**Searching among crystals that contain scandium for a given density of states near the Fermi level**

Among 14 crystals that contain scandium, which reaches a density of states near the Fermi level of 1.63 states/eV per atom to within 0.05 states/eV per atom? CP2K calculations with LDA, one candidate at a time, will tell. Geometries come from an earlier relaxation with PBE.

Already available for every candidate is its mean atomic mass:

| candidate | structure | mean atomic mass (u) |
|---|---|---|
| Sc2MnSiN4 | P-6m2 | 28.62 |
| ScN | rock salt | 29.48 |
| ScH2 | fluorite | 15.66 |
| YScPb | I4/mmm | 113.69 |
| Sc5PN4 | I4/m | 31.18 |
| Sc2CuSiN4 | P-6m2 | 29.70 |
| Sc3V3Tl2C2 | P-4m2 | 72.05 |
| Sc2Pb | P6_3/mmc | 99.04 |
| Sc4AlGeC2 | P-6m2 | 37.93 |
| Sc2V2SiGe | P4mm | 48.75 |
| ScVGe4 | F222 | 64.40 |
| Sc2Al | P6_3/mmc | 38.96 |
| ScNi5 | P6/mmm | 56.40 |
| ScCu3 | I4/mmm | 58.90 |

Guide for the choice: in earlier results for crystals that contain scandium, the density of states near the Fermi level was mostly higher where the mean atomic mass was higher.

Sc4AlGeC2 comes first and gives 0.47 states/eV per atom. The value falls short of the target, so the next candidate has a higher mean atomic mass. Sc2Pb, at 99.04 u, gives 1.65 states/eV per atom. That is the crystal sought. Search complete after two runs.